Which of 13 crystals of space group R3c that contain selenium has a band gap of 1.740 eV, within 0.070 eV? The band gap is computed one candidate at a time with PBEsol in VASP. Earlier calculations give the formation energy of each candidate:

| candidate | formation energy (eV/atom) |
|---|---|
| FeSbSe3 | −0.1501 |
| ZnGeSe3 | −0.2098 |
| AlGaSe3 | −0.6104 |
| NaTaSe3 | −0.6980 |
| AlInSe3 | −0.6216 |
| CdGeSe3 | −0.1884 |
| Cu3AsSe3 | −0.0671 |
| Li3BiSe3 | −0.8812 |
| NaNbSe3 | −0.7080 |
| K3SbSe4 | −0.8293 |
| Na3AsSe3 | −0.7660 |
| LiTaSe3 | −0.7652 |
| K3NbSe4 | −1.0649 |

For crystals of space group R3c that contain selenium, previous calculations show formation energy and band gap mostly moving in opposite directions: a higher formation energy, a smaller band gap. The choice follows from that.

Starting with Cu3AsSe3: 0.222 eV. As the value fell short of the target, NaNbSe3, whose formation energy is lower at −0.7080 eV/atom, was calculated next and gave 0.535 eV. Too low. A lower formation energy should help, so the next candidate is K3NbSe4, with a formation energy of −1.0649 eV/atom. It gives 1.696 eV. This crystal fits, so the search stops.